Locating the share of C replaced by N at which TiC (rock salt) reaches a target lattice parameter a

Using PET-OMAD-S in UPET 0.3.1, we look for the share of C replaced by N at which the lattice parameter a of TiC (rock salt) equals 4.242 Å to within 0.004 Å. We can run the calculation at 0, 25, 50, 75 and 100 %, and at no other setting.

We start at 25 % and obtain 4.268 Å. The value is above the target. With only one point we cannot tell the direction, so we try 0 % next and get 4.293 Å.

A linear estimate from the last two runs puts the target near 51 %. We run at 50 %, the closest setting available, and get 4.243 Å. Since this is within the tolerance, we stop here.